### Search over pressure for a chosen lattice parameter a in SiC (Pnnm)

This section records a search for the pressure that brings the lattice parameter a of SiC (Pnnm) to 4.98 Å, with a tolerance of 0.01 Å. All runs use PET-OMAD-S in UPET 0.3.1. Calculations are available only at the following settings: 0, 4, 8, 12 and 16 GPa.

A first calculation at 0 GPa gives 5.09 Å. It is known that pressure usually shortens the lattice parameters. With the current value too high, the next run therefore uses 4 GPa and returns 5.06 Å. The last two runs, joined by a straight line, point to about 14.7 GPa. The nearest setting that can be used is 16 GPa, giving 4.97 Å. This value is acceptable, being within the tolerance, and the search concludes with three runs in all.